Searching among films that contain indium for a chosen surface energy

One at a time, 14 films that contain indium are examined with PBE in VASP 6.6.1 to find a crystal whose surface energy comes to 0.43 J/m², within 0.04 J/m².

For each candidate, the mean nearest-neighbour distance is already known from previous calculations:

| candidate | crystal structure | film | mean nearest-neighbour distance (Å) |
|---|---|---|---|
| GaIn2As3(11-20) | P3m1 | 8.6 Å | 2.568 |
| AlInSbN(11-20) | R3m | 7.9 Å | 2.127 |
| Li3In(110) | Fm-3m | 9.4 Å | 2.828 |
| ScInN2(11-20) | R-3m | 4.9 Å | 2.207 |
| InAs(110) | zinc blende | 13.1 Å | 2.663 |
| In3SbAsN(11-20) | P3m1 | 8.3 Å | 2.447 |
| InCuO2(10-10) | R-3m | 4.8 Å | 1.887 |
| InCuSe2(110) | I-42d | 8.3 Å | 2.442 |
| In2Sb3(10-11) | P-3m1 | 14.3 Å | 3.008 |
| NaIn2(10-11) | P6/mmm | 11.1 Å | 3.106 |
| Na2InCuP2(001) | P-4m2 | 14.2 Å | 2.737 |
| ScInCdO4(11-20) | R3m | 8.7 Å | 2.102 |
| AlGa2In3N6(10-10) | P31m | 5.1 Å | 1.945 |
| Ga2InSb2As(11-20) | P3m1 | 4.4 Å | 2.585 |

The choice of candidates is guided by a trend seen in earlier results for films that contain indium, in which a larger mean nearest-neighbour distance is mostly accompanied by a lower surface energy. The first calculation, for Na2InCuP2(001), yields 0.24 J/m². With the value below the target, GaIn2As3(11-20) is chosen for its smaller mean nearest-neighbour distance of 2.568 Å. Its result is 0.43 J/m². This crystal is therefore the one sought, and the search ends here.